This workflow looks for the biaxial strain in the (10-10) plane that brings the mean nearest-neighbour distance of Se (P3_221) to 2.4314 Å, with a tolerance of 0.0009 Å. The calculations use PBE+D3(BJ) in Quantum ESPRESSO 7.5. The set of settings for which runs can be carried out is fixed to -3.6, -2.4, -1.2 and 0 %.

The starting point is 0 %, and the result there is 2.4425 Å. A result that is too high can be corrected with a known relation, namely that stretching a crystal usually moves its atoms apart. Following it, the search continues at −1.2 %, which gives 2.4369 Å. The last two results define a straight line that reaches the target at about −2.4 %. Since the closest setting available is −2.4 %, the next run uses it and gives 2.4309 Å. This result is within the tolerance, so the search ends here.